Our goal is a formation energy of −1.17 eV/atom, within 0.04 eV/atom, and the candidates are 13 crystals of space group Pm. Each is calculated separately with MACE-MPA-0+D3(BJ) using MACE.

Before the search begins, it helps to recall the mean nearest-neighbour distance of each candidate, which earlier calculations have already provided. These values are given in the following table.

| candidate | mean nearest-neighbour distance (Å) |
|---|---|
| Si3Ge3N8 | 1.76 |
| HfSi2N4 | 1.77 |
| ZrZnAl2N4 | 1.93 |
| MgZnO2 | 1.97 |
| Al2Ga6P7N | 2.26 |
| Lu2AlGaIn2N6 | 2.19 |
| ScBiSb2Te6 | 2.95 |
| Al2GaBAs4 | 2.29 |
| Al2GaBP4 | 2.18 |
| Al2GaIn2P5 | 2.41 |
| Bi4Sb4Te5SeS6 | 2.89 |
| Ga2In2SbAs3 | 2.53 |
| Al2GaBSb4 | 2.48 |

Since earlier results for crystals of space group Pm show that a larger mean nearest-neighbour distance mostly goes with a higher formation energy, the mean nearest-neighbour distance of each candidate serves as a guide in choosing which one to try.

1. Taking Al2Ga6P7N first, we obtain −0.42 eV/atom.
2. Since the value lies above the target, we turn to a crystal with a smaller mean nearest-neighbour distance, namely HfSi2N4 with 1.77 Å, and obtain −1.24 eV/atom.
3. The result falls short of the target. We therefore choose ZrZnAl2N4, with its larger mean nearest-neighbour distance of 1.93 Å, and the calculation gives −1.15 eV/atom.

This is within the tolerance around the target of −1.17 eV/atom, so the crystal sought has been found.